At which biaxial strain in the (001) plane does the mean nearest-neighbour distance of ScAl3 (Cu3Au type) reach 2.8842 Å, within 0.0030 Å? This is determined by calculations with PBE in SIESTA. No settings other than -1.5, -0.75, 0, +0.75 and +1.5 % were considered in the calculations.

The search is started at 0 %, where 2.9066 Å is obtained. The next run used −0.75 %, which gave 2.8848 Å. This setting was chosen on the side indicated by physics, since stretching a crystal usually moves its atoms apart and the preceding value was too high. The target 2.8842 Å is thereby reached within the tolerance, and no further runs were made.